**Finding the pressure that gives MgAlGaSe4 (I-4) a chosen minimum direct gap**

At which pressure does the minimum direct gap of MgAlGaSe4 (I-4) reach 3.408 eV, within 0.008 eV? This section answers the question with HSE06 calculations in VASP. Note the two steps: the structures were relaxed with r2SCAN, and the properties were calculated afterwards with a different method. Calculations are available at 0, 1, 2 and 4 GPa and at no other settings.

At 0 GPa, the first run gives a value of 3.344 eV. The first run used a setting at one end of the range, and its value came out too low. Only settings on one side remain, so the next run uses 1 GPa. It gives 3.406 eV. This meets the tolerance, and the search finishes.